## Tuning the volume per atom of LaNi2As2 (P4/nmm) by biaxial strain in the (001) plane

Search over biaxial strain in the (001) plane for LaNi2As2 (P4/nmm). Goal: volume per atom = 17.107 Å³ within 0.030 Å³. Runs: PBE, VASP. Runs are available only at -3.6, -2.4, -1.2 and 0 %.

Run 1, at 0 %: 17.320 Å³. Value so far is too high. Since stretching a crystal usually gives it more volume, the next setting is -2.4 %, which gives 16.948 Å³.

A line through the last two results gives about -1.4 %. Nearest setting is -1.2 %, result 17.125 Å³. That meets the tolerance. No further runs needed.